We look for the biaxial strain in the (001) plane that brings the density of NiCu7Ag2Pt2 (Pmm2) to 12.463 g/cm³, with a tolerance of 0.009 g/cm³. The calculations use LDA as implemented in the unnamed plane-wave code. Runs can be carried out at -1, 0, +1 and +2 % but not in between or beyond these settings.

At 0 %, the starting point, the result is 12.391 g/cm³.

It is well established that stretching a crystal usually lowers its density. With the current value too low, the sensible next choice is -1 %, and it yields 12.463 g/cm³. That is within the tolerance, so the search stops here.